Tuning the effective hole mass of W4Te3Se5 (Cm) through the biaxial strain in the (100) plane

For W4Te3Se5 (Cm), the biaxial strain in the (100) plane is varied until the effective hole mass reaches 0.85 mₑ within 0.01 mₑ. Each run is a PBE+D3(BJ) calculation in VASP 6.6.1. Results are available for 0, +0.8, +1.6 and +2.4 %, and nowhere in between.

First, at 0 %: 1.02 mₑ. Starting from an end of the range produced a value that was too high, so all remaining candidates lie on one side. Next in line is +0.8 %, with a result of 0.96 mₑ.

A straight line through the last two runs reaches the target at about +2.27 %. The nearest available setting is +2.4 %, which gives 0.85 mₑ. This is within the tolerance, so the search ends here.